At which pressure does the density of MoN (rock salt) reach 9.15 g/cm³, within 0.02 g/cm³? Calculations with PBE in the unnamed code are used to find out. No setting other than -2, -1, 0, 0.3, 0.7, 1.5, 5, 7.5 and 10 GPa is available for a run.

The first run, at 0.3 GPa, gives 8.97 g/cm³. It is established that pressure raises the density. With the value so far too low, the search continues at 0.7 GPa. The result is 8.98 g/cm³. A linear estimate from the last two results puts the target near 7.50 GPa. The closest setting available, 7.5 GPa, gives 9.16 g/cm³. The search ends here, after three runs. The result is within the tolerance.